I wanted to find the biaxial strain in the (001) plane at which the maximum zone-centre phonon frequency without LO shift of CeO2 (fluorite) reaches 442 cm⁻¹, within 3 cm⁻¹, using PBEsol calculations in GPAW. Only the settings -2.4, -1.6, -0.8 and 0 % are open to me for calculations.

Starting point: -0.8 %, result 450 cm⁻¹. With the value too high and only one run done, I chose 0 % as a probe. It gave 436 cm⁻¹. This search stops without a setting that meets the tolerance. The target of 442 cm⁻¹ falls between the results of the adjacent settings -0.8 % and 0 %, and neither is close enough. The best available is 0 %, which gave 436 cm⁻¹. A linear estimate between them places the target at about -0.34 %.